### Crystals that contain vanadium screened by mean nearest-neighbour distance

This search goes through 9 crystals that contain vanadium to find a mean nearest-neighbour distance of 2.60 Å, within 0.02 Å. One candidate is calculated at a time, using SevenNet-l3i5 in SevenNet 0.13.0. The table below gives the mean atomic mass of each candidate, known in advance.

| candidate | structure | mean atomic mass (u) |
|---|---|---|
| TaV3B4 | Cm | 47.1 |
| TiV4CN4 | P3m1 | 32.0 |
| ZrV3Si8 | C222 | 39.1 |
| K2VAgS4 | Fddd | 45.7 |
| HfTi2VO8 | Pmmm | 37.8 |
| VGaGe | Fdd2 | 64.4 |
| VNi2 | Immm | 56.1 |
| V2MnFe | P4/mmm | 53.2 |
| V2InC | P6_3/mmc | 57.2 |

Earlier results for crystals that contain vanadium show that those with a higher mean atomic mass mostly have a larger mean nearest-neighbour distance. This guides the choice of the next candidate. The search starts with VNi2, which gives 2.52 Å. Since the value is too low, V2InC is chosen next for its higher mean atomic mass, 57.2 u. It gives 2.26 Å. The result for V2InC moved away from the target, against the rule of thumb. So the mean atomic mass is not all that counts. The search goes on. Since the value is too low, VGaGe is chosen next for its higher mean atomic mass, 64.4 u. It gives 2.61 Å. This is the crystal the search was aiming for.